At which pressure does the mean nearest-neighbour distance of TaRu2 (P6_422) come to 2.641 Å, within 0.001 Å? This was determined from r2SCAN calculations in VASP 6.6.1. Only the settings 0, 2, 4 and 6 GPa are accessible in the present set of runs.

Starting from 2 GPa, we obtain 2.646 Å. At this stage the result was too high. It is known that pressure usually brings the atoms closer together, so 6 GPa was chosen next, giving 2.636 Å. Linear estimation from the last two results places the target near 4.0 GPa, so we ran 4 GPa, which yields 2.641 Å. The result agrees with the target of 2.641 Å within the tolerance, so the search stopped here.